For BaSrCr2O6 (Fm-3m), the biaxial strain in the (001) plane giving a volume per atom of 11.743 Å³, to within 0.020 Å³, was sought through a series of calculations with PBEsol in VASP. Calculations could be carried out only at 0, +1, +2 and +3 %.

The run at 0 % came first and gave 11.328 Å³. +1 % was tried next and gave 11.460 Å³. It had been chosen because the value was too low and because stretching a crystal usually gives it more volume. The straight line through the two most recent results crossed the target near +3.1 %. At +3 %, the nearest available setting, the result was 11.736 Å³. This was within the tolerance, and the search ended.